Locating a target density for ZnN (zinc blende) by scanning the share of Zn replaced by Ga

At which share of Zn replaced by Ga does ZnN (zinc blende) attain a density of 5.73 g/cm³, within 0.02 g/cm³? r2SCAN calculations in VASP address this. The accessible settings are limited to 0, 25, 50, 75 and 100 %.

Starting from 75 %, the result is 5.94 g/cm³.

The value exceeds the target. Since a single run gives no direction, we try 25 % next, obtaining 5.73 g/cm³.

This lies within the tolerance of the target, so the search ends after two runs.